### The share of I replaced by Br that brings Mg2PbI6 (R3m) to a chosen volume per atom

At what share of I replaced by Br does the volume per atom of Mg2PbI6 (R3m) reach 29.839 Å³, within 0.300 Å³? Calculations with PBE+D3(BJ) in VASP 6.6.1 answer the question. Runs were possible at a fixed set of values, namely 0, 8.3, 50, 83.3 and 100 %.

The search begins at 50 %, which gives 32.732 Å³. The result lies above the target. A second run, at 8.3 %, is needed to find the direction. It yields 35.461 Å³.

Drawing a straight line through the last two results points to about 94.2 %. The closest setting we can use is 100 %. It gives 28.997 Å³. By a linear estimate, the target lies near 88.1 %. The next run uses the closest setting, 83.3 %. It returns 30.420 Å³. The target of 29.839 Å³ sits between two neighbouring settings, 83.3 % and 100 %. Both results stay outside the tolerance. So the search ends without a hit. The closest result belongs to 83.3 %: 30.420 Å³. A straight line between the two points meets the target at about 90.1 %.